This study searches among 9 crystals that contain iron for one with a net spin moment per atom of 0.8 μB, to within 0.1 μB, calculating candidates one by one with PBE in GPAW. The density of states near the Fermi level of each candidate is already known from earlier calculations and is listed in the table below.

| candidate | DOS within 0.2 eV of the Fermi level (states/eV per atom) |
|---|---|
| MnFe2Co (P4mm) | 0.7 |
| Fe3RhN (Pm-3m) | 0.9 |
| FeNi2TeO6 (R3) | 0.2 |
| FeCu2H6 (Fm-3m) | 0.5 |
| LuFe2B2 (I4/mmm) | 0.5 |
| AlFeNi2 (P4/mmm) | 0.8 |
| Mn3FeP4 (Pm) | 0.6 |
| FeCu (I4_1/amd) | 0.9 |
| Ga2Fe (P4/mmm) | 0.7 |

Previous work on crystals that contain iron indicates that a higher density of states near the Fermi level usually accompanies a larger net spin moment per atom. This relation helps decide which candidate to try next.

The first calculation, for Ga2Fe, yields a net spin moment per atom of 0.6 μB. As the result falls short of the target, we turn to a crystal with a higher density of states near the Fermi level, namely AlFeNi2 (0.8 states/eV per atom), which yields 0.8 μB. This crystal meets the requirement, and the search is complete after two runs.